Finding the strain along [001] under uniaxial stress at which Nb2AsP (Cm) reaches a given volume per atom

At which strain along [001] under uniaxial stress does Nb2AsP (Cm) have a volume per atom of 16.22 Å³, within 0.01 Å³? The calculations below, done with PBEsol in GPAW, answer this. Settings other than -2, -1, 0, +1 and +2 % cannot be run.

At 0 %, the first run gives 16.32 Å³. The value so far is too high. Since stretching a crystal usually gives it more volume, the next run was -1 %, which gave 16.27 Å³. The last two runs give a linear estimate of about -2.0 %. The next run is at -2 %, the nearest setting, and gives 16.22 Å³. The result is within the tolerance. The search is finished after three runs.

Below is each run mentioned so far, in the sequence in which it was carried out.

\begin{tabular}{lr}
\hline
strain (\%) & volume per atom (Å³) \\
\hline
0 & 16.32 \\
-1 & 16.27 \\
-2 & 16.22 \\
\hline
\end{tabular}